A target volume per atom of 13.031 Å³ for FeNiPdPt (R3m), within 0.030 Å³, is approached by varying the biaxial strain in the (10-10) plane, with each run computed using PBEsol in VASP. No settings other than -2, -1, 0, +1 and +2 % were available for the calculations.

A value of 13.092 Å³ results from the initial calculation at 0 %. −1 % was tried next, because the value so far was too high and stretching a crystal usually gives it more volume. It gave 12.945 Å³. No setting meets the tolerance. The neighbouring settings −1 % and 0 % give results either side of the target of 13.031 Å³, but neither lies close enough. The nearer is 0 %, with 13.092 Å³, and a straight line between the two results reaches 13.031 Å³ at about −0.4 %.